# Finding a crystal with a chosen band gap among sheets that contain aluminium

This part records a search among 10 sheets that contain aluminium for a band gap of 2.2 eV, within 0.2 eV. Each candidate was calculated on its own with PBE in the unnamed code.

Each candidate's mean nearest-neighbour distance is known from earlier calculations and is given in the following table.

```
candidate       mean nearest-neighbour distance (Å)
AlInTe2                                       2.737
Al3Ga2InTe6                                   2.631
Al4Ga2Te3Se3                                  2.542
AlGa5Te3Se3                                   2.536
Al2Cl5F                                       2.164
Al3Ga5Te2Se2S4                                2.400
AlGaSeS                                       2.393
AlF3                                          1.839
AlGa5Se3S3                                    2.412
AlCl3                                         2.345
```

Earlier results show that, among sheets that contain aluminium, a larger mean nearest-neighbour distance mostly goes with a smaller band gap. This guided which candidate I tried next. First I calculated Al4Ga2Te3Se3 and got 1.7 eV. Since the result was too low, the next candidate needed a smaller mean nearest-neighbour distance. I chose AlGa5Se3S3, with 2.412 Å, and got 2.1 eV. That is the crystal I was looking for: AlGa5Se3S3, with 2.1 eV, found in two runs.